For Ga2SbAs (P-4m2), we vary the pressure until the volume per atom matches 25.094 Å³ within 0.070 Å³. All runs use PBEsol in GPAW 26.7.0. The available settings are limited to 0, 0.5, 1 and 2 GPa.

A first run at 0 GPa gives a value of 25.723 Å³. We know that pressure lowers the volume per atom. As the present value is too high, the search continues with 0.5 GPa and obtains 25.496 Å³. The last two runs define a straight line that meets the target at about 1.39 GPa. We therefore calculate at 1 GPa, the nearest option, which gives 25.297 Å³. The value moves toward the target but does not reach it. We go further, to 2 GPa, and obtain 24.925 Å³. Between 1 GPa and 2 GPa, two adjacent settings, the result passes the target of 25.094 Å³, but neither run lands within the tolerance. We report 2 GPa as the closest, with 24.925 Å³. Linear interpolation places the target at about 1.55 GPa.